**Shear strain between [110] and [001] as a control parameter for the mean nearest-neighbour distance of Fe2Co3Ni3 (P-4m2)**

The question addressed here is at which shear strain between [110] and [001] the mean nearest-neighbour distance of Fe2Co3Ni3 (P-4m2) reaches 2.440 Å, within 0.003 Å. It is answered by PBEsol calculations in VASP. Only the settings 0, +1.5, +3 and +4.5 % are accessible to the calculations.

The search begins at 0 %, where the value is 2.448 Å. The search began at an extreme of the available settings. The value obtained there was too high, which leaves only settings on one side. Of these, +3 % is taken next and gives 2.421 Å. A straight line through the last two runs reaches the target at about +0.9 %. The nearest available setting, +1.5 %, gives 2.434 Å. The target, 2.440 Å, lies between the results for 0 % and +1.5 %, which are neighbouring settings, but neither result is within the tolerance. The closest is +1.5 %, with 2.434 Å. A linear interpolation between the two results reaches the target at about +0.9 %.